10 crystals of space group R-3m are candidates. Target formation energy: -1.55 eV/atom, within 0.07 eV/atom. Each is calculated in turn with r2SCAN in VASP.

Candidates and their known mean atomic mass:

```
candidate    mean atomic mass (u)
Sc4AlN5                     27.68
Cs4CdNi3F12                 52.41
ZrAg                        99.55
KInO2                       46.48
GaP                         50.35
Cd3HgSe4                   106.71
InAgO2                      63.67
Ta5W2C7                     96.89
Zr4HfN5                     61.34
NaScS2                      33.02
```

The choice is guided by earlier results for crystals of space group R-3m: where the mean atomic mass is higher, the formation energy is mostly higher.

NaScS2 first: -2.03 eV/atom.

The result is too low, so KInO2 follows, its mean atomic mass higher at 46.48 u. Result -1.53 eV/atom.

This crystal meets the target of -1.55 eV/atom within tolerance. Search ends.